This section follows a search for the biaxial strain in the (001) plane that brings the density of BaHg (CsCl type) to 7.605 g/cm³, with a tolerance of 0.010 g/cm³, based on PBE runs in GPAW. Runs are available at -1, 0, +1 and +2 % and at no other settings, which means the setting in question can only be one of these.

The initial run is made at 0 % and gives 7.513 g/cm³.
It is known that stretching a crystal usually lowers its density. With the current value too low, this pointed the search toward -1 %, and the run there gave 7.611 g/cm³.
The result is within the tolerance of the target, which concludes the search.
By interpolation between the runs, exactly 7.605 g/cm³ would fall at about -0.94 %.